## Tuning the effective hole mass of Al3Ga5Se6S2 (P3m1) by biaxial strain in the (0001) plane

To find the biaxial strain in the (0001) plane that brings the effective hole mass of Al3Ga5Se6S2 (P3m1) to 0.34 mₑ (within 0.01 mₑ), a series of PBE+D3(BJ) calculations was run in GPAW. Only the following settings can be checked: -1, 0, +1 and +2 %.

A first calculation at 0 % returns 0.37 mₑ. Too high. With only one point the direction is unclear, so -1 % was tried next, giving 0.40 mₑ. From the last two points, a linear estimate places the target at about +1.0 %. The run at +1 %, the closest setting, returns 0.33 mₑ. The result meets the target (0.34 mₑ) within tolerance. Search complete.

Run log, in chronological order:

```
strain (%)  hole mass (mₑ)
0                     0.37
-1                    0.40
1                     0.33
```